Here I looked for the biaxial strain in the (001) plane that gives YCrO4 (I4_1/a) a volume per atom of 11.743 Å³, allowing a deviation of 0.020 Å³. All runs used PBE in VASP. Since the calculations can only be done at -2, -1, 0, +1 and +2 %, the question really comes down to which of these settings gets closest.

At +2 %, the starting point, the result is 12.242 Å³. The current result is too high, and stretching a crystal usually gives it more volume. Putting those two together, the next setting to try was +1 %. It gave 12.116 Å³. If the value changed linearly, the target would be reached near -2.0 %. So the next run is at -2 %, the nearest setting available, giving 11.754 Å³. This result is within the tolerance, which ends the search.